The lattice parameter b of Cu2SeBr2 (Pmmm) is calculated at several values of pressure with r2SCAN+D3(BJ) in VASP, until it reaches 3.4516 Å to within 0.0200 Å. Results can only be obtained for 0, 1, 2 and 4 GPa.

Starting at 1 GPa, the result is 3.6317 Å. At this stage the result is too high. It is known that pressure usually shortens the lattice parameters, so the search moved to 2 GPa, which gave 3.5760 Å. A straight line through the last two runs reaches the target at about 4.2 GPa. The nearest available setting is 4 GPa, which gives 3.4478 Å. This lies within the tolerance, so the search ends here.

All runs described above are listed below in the order in which they were carried out.

\begin{tabular}{lr}
\hline
pressure (GPa) & b (Å) \\
\hline
1 & 3.6317 \\
2 & 3.5760 \\
4 & 3.4478 \\
\hline
\end{tabular}